This section seeks the strain along [100] under uniaxial stress that brings the transverse strain of Ta8CN7 (Pm) to -0.507 % within 0.100 %, using a series of r2SCAN calculations in VASP 6.6.1. The set of settings at which calculations were possible is limited to -3, -1.5, +1.5 and +3 %.

A first run is made at -1.5 %, giving 0.525 %. The search has so far produced a value that is too high. As a crystal that is stretched in one direction usually shrinks across it, the next run is made at +1.5 %, which returns -0.496 %. This lies within the tolerance around the target of -0.507 %, and the search ends after two runs.